**Finding the pressure that gives CrReS6 (P4/m) its wanted volume per atom**

Which pressure gives CrReS6 (P4/m) a volume per atom of 17.25 Å³, within 0.20 Å³, is the question here, and calculations with PET-OMAD-S in UPET 0.3.1 settle it. Only the settings 0, 5, 10 and 20 GPa enter the calculations, so the answer must come from among them.

A first run at 20 GPa returns 16.66 Å³. The search now has a value that is too low. Because pressure lowers the volume per atom, it turns to 10 GPa, and this run produces 17.60 Å³. No available setting meets the target. The target of 17.25 Å³ lies between the results for 10 GPa and 20 GPa, which are neighbours, and 10 GPa comes closest with 17.60 Å³. Linear interpolation between them places the target near 13.7 GPa.